# Finding the pressure at which Al8Co3Ni2Cu3 (Pmm2) attains a chosen maximum atomic spin moment

This section concerns the pressure needed for the maximum atomic spin moment of Al8Co3Ni2Cu3 (Pmm2) to reach 0.354 μB, within a tolerance of 0.006 μB. I ran PBEsol calculations in Quantum ESPRESSO 7.5 at successive settings. Calculations can be carried out only at the following settings: 0, 5, 10 and 20 GPa.

I began at 0 GPa and obtained 0.405 μB. Starting from an extreme setting gave a value that was too high. With every remaining setting on one side, 10 GPa was tried next, and the result was 0.340 μB.

I next ran at 5 GPa, between 0 GPa and 10 GPa, whose results bracket the target. This gave 0.371 μB. Neither 5 GPa nor 10 GPa brought the result within the tolerance, although these adjacent settings bracket the target of 0.354 μB. The best of the two is 10 GPa, at 0.340 μB. By linear interpolation, the target would be met at approximately 7.7 GPa.